Pressure as a route to a target band gap in H2C5S2N2 (P2_1/c)

Task: find the pressure that gives H2C5S2N2 (P2_1/c) a band gap of 2.08 eV, within 0.03 eV. The answer comes from HSE06+D3 calculations done in VASP. Only 0, 2, 4 and 6 GPa are possible as settings for the runs.

A first run at 6 GPa gives 2.03 eV.

The result of the first run, taken at an end of the available settings, is too low. This leaves the settings on one side only. With 2 GPa, the calculation gives 2.32 eV.

Between 2 GPa and 6 GPa the value passes the target. A run at 4 GPa in that range gives 2.16 eV.

The target of 2.08 eV falls between two neighbouring settings, 4 GPa and 6 GPa. Neither result is close enough. The closer of the two is 6 GPa, which gives 2.03 eV. Drawing a straight line between the results, the target corresponds to about 5.2 GPa.